The search is among 8 crystals of two elements. The target is a maximum zone-centre phonon frequency without LO shift of 292 cm⁻¹, within 10 cm⁻¹. Calculations are made singly, with PBE+D3(BJ) in the unnamed code. Values of mean nearest-neighbour distance from earlier calculations are available for all candidates. They are shown here.

```
candidate  structure  mean nearest-neighbour distance (Å)
InSe             R3m                                 2.66
InS              R3m                                 2.53
InTe             R3m                                 2.82
FeS           P4/nmm                                 2.16
BiF5            I4/m                                 2.02
PbF4          I4/mmm                                 2.07
TaS2       CdI2 type                                 2.47
CdBi2         I4/mmm                                 3.31
```

Among crystals of two elements, a larger mean nearest-neighbour distance has mostly been found together with a lower maximum zone-centre phonon frequency without LO shift. The choice of candidates is guided by this. The first candidate is FeS. Its maximum zone-centre phonon frequency without LO shift comes out as 417 cm⁻¹. The value is too high. The next candidate, InS, has a larger mean nearest-neighbour distance (2.53 Å). For it, 288 cm⁻¹ is obtained. This is the crystal that was looked for, and the search ends.